**Finding the biaxial strain in the (100) plane that gives Mg3Cd2O5 (I4/mmm) the wanted band gap**

We seek the biaxial strain in the (100) plane at which Mg3Cd2O5 (I4/mmm) attains a band gap of 0.68 eV to within 0.01 eV, determining it through PBEsol calculations in Quantum ESPRESSO 7.5. Calculations are available only at -1.2, 0, +1.2 and +2.4 %, so the answer has to be drawn from these settings.

A calculation at 0 % provides the starting value of 0.79 eV. This value is too high, and since a single run cannot show which direction to take, a second run is made at -1.2 %, giving 0.87 eV. The last two results, joined by a straight line, point to a setting of about +1.7 %. The nearest one, +1.2 %, gives 0.68 eV. This lies within the tolerance, and the search ended there.